Our aim is a crystal with an elastic constant C33 of 21.1 GPa, within 2.0 GPa, among 10 crystals that contain bismuth. We calculate candidates one after the other with optB88-vdW in CP2K. The table shows the formation energy of every candidate, taken from earlier calculations.

```
candidate	formation energy (eV/atom)
BiSbTe2Se (R3m)	-0.2386
CsBiS2 (R-3m)	-0.9448
BiSbTeSe2 (R3m)	-0.2442
SnBiSbTe4 (R3m)	-0.2260
HgSiBiN (P3m1)	0.4580
Bi2Te2Se (R-3m)	-0.3383
AlGaBi2 (I-42d)	-0.0155
BiSbBr6 (R3)	-0.9798
AlGaBi2 (P3m1)	-0.0016
KZnBi (P4/nmm)	-0.3145
```

Among crystals that contain bismuth, a higher formation energy mostly goes with a higher elastic constant C33, according to earlier results. The search uses this to pick candidates. The first candidate is SnBiSbTe4, and its elastic constant C33 comes out at 37.6 GPa. We are above the target and move to a lower formation energy: Bi2Te2Se, at -0.3383 eV/atom, yields 33.4 GPa. To bring the value down, we take CsBiS2, a crystal with a lower formation energy of -0.9448 eV/atom. The result is 73.0 GPa. This time the rule of thumb fails: CsBiS2 moves the result away from the target. We keep in mind that formation energy is not all that counts and go on. To bring the value down, we take BiSbBr6, a crystal with a lower formation energy of -0.9798 eV/atom. The result is 20.1 GPa. The result identifies this crystal as the one sought, which completes the search.